Target band gap among crystals that contain nitrogen

Which of 13 crystals that contain nitrogen has a band gap of 2.535 eV, within 0.200 eV? Candidates are calculated one at a time with PBE0@PBE in GPAW. Geometries were relaxed with r2SCAN in a preceding step. The following table gives the mean atomic mass of every candidate, known in advance.

| candidate | mean atomic mass (u) |
|---|---|
| AlGa2In3N6 (Cm) | 50 |
| Mg4Si3GeN8 (P1) | 23 |
| P3N5 (Imm2) | 20 |
| AlGa4InN6 (P3) | 42 |
| CaSnN2 (R-3m) | 47 |
| NaSbN2 (R-3m) | 43 |
| Y2AlBN4 (Cm) | 34 |
| Si2GeSn3N8 (Pm) | 43 |
| Hf2N2O (C2/c) | 80 |
| Zn4Si3GeN8 (P-4) | 33 |
| AlNO4 (P3_121) | 17 |
| Sn3N4 (I-43d) | 59 |
| ZrSi3GeSnN8 (R3m) | 34 |

Among crystals that contain nitrogen, earlier results show that a higher mean atomic mass mostly goes with a smaller band gap. This guides the choice of candidates. Starting with AlGa4InN6, the result is 3.630 eV. The result lies above the target, so the search moves to a higher mean atomic mass. AlGa2In3N6, at 50 u, gives 2.663 eV. This crystal is the match, found after two runs.